**A search for a set minimum direct gap across crystals of three elements**

We calculate the minimum direct gap of 10 crystals of three elements one by one with HSE06 in VASP 6.6.1 until one lands within 0.10 eV of 1.59 eV. The structures are relaxed with r2SCAN+rVV10 first and then used as they are.

The following table gives the mean atomic mass of every candidate.

| candidate | structure | mean atomic mass (u) |
|---|---|---|
| WMo3O12 | Amm2 | 41.5 |
| HfSnO3 | R-3 | 69.0 |
| ZnSeO4 | I4_1/a | 34.7 |
| TiGeO3 | R-3 | 33.7 |
| Mo4TeS7 | R3m | 61.3 |
| ZnSn4S5 | I4/mmm | 70.1 |
| Sc4GeTe7 | P-3m1 | 95.5 |
| Lu2Ge2O5 | P-3m1 | 63.9 |
| ZnPbO2 | P4mm | 76.1 |
| GeBi2Te4 | R-3m | 143.0 |

Within crystals of three elements, a higher mean atomic mass mostly means a smaller minimum direct gap, as earlier results show. This trend steers the selection.

The first candidate is GeBi2Te4, with a minimum direct gap of 1.02 eV. Below target. Next comes ZnPbO2, with a lower mean atomic mass (76.1 u), and the result is 2.07 eV. A linear estimate places the target at about 106.7 u in mean atomic mass, so we run Sc4GeTe7, whose mean atomic mass of 95.5 u is nearest. The result is 1.61 eV. That value meets the target, which identifies this crystal and ends the search.